Finding a wanted shear modulus among crystals of space group I4/mmm

Find one of 10 crystals of space group I4/mmm whose shear modulus is 44.7 GPa, within 2.0 GPa. You compute the candidates one after another using PBE in the unnamed code. The table below lists the mean nearest-neighbour distance of each candidate, taken from earlier calculations.

```
candidate    mean nearest-neighbour distance (Å)
Cs2RbF3                                   2.9172
Ti2N2O                                    1.8939
Cs2RbBr3                                  3.5812
Na4MgTe2Cl2                               2.7964
Fe4Co3Ni                                  2.4593
Y2Al5In                                   3.0552
Y2InSn5                                   3.3208
Cs2RbCl3                                  3.4192
Cs2RbI3                                   3.8187
Ca                                        3.8985
```

Past results for crystals of space group I4/mmm guide the search. In these crystals a larger mean nearest-neighbour distance mostly means a lower shear modulus. For Ca, the first candidate, you obtain 8.1 GPa. Since the value falls short of the target, Cs2RbF3 comes next, with a smaller mean nearest-neighbour distance of 2.9172 Å. It gives 10.3 GPa. That is too low, so the next candidate has a smaller mean nearest-neighbour distance: Ti2N2O, with 1.8939 Å. It gives 44.4 GPa. That matches the target of 44.7 GPa, and the search ends after three runs.